The question is at which number of layers the ionisation energy of GaS (P6_3/mmc) reaches 6.491 eV, within 0.030 eV. I answer it with LDA calculations in VASP. I relaxed the crystal structures beforehand with PBE+D3(BJ), a different method from the one behind these values. I can run the calculations at 1, 2, 3 and 4 layers and at no other settings.

I start at 4 layers and get 5.916 eV.

A value below the target came from the very first run, which used an extreme setting. Only the settings on the opposite side are left, and 3 layers is tried next, giving 6.017 eV.

The value moves toward the target without reaching it, so I go on to 1 layer and get 6.493 eV.

That result is close enough to 6.491 eV, and the search ends after three runs.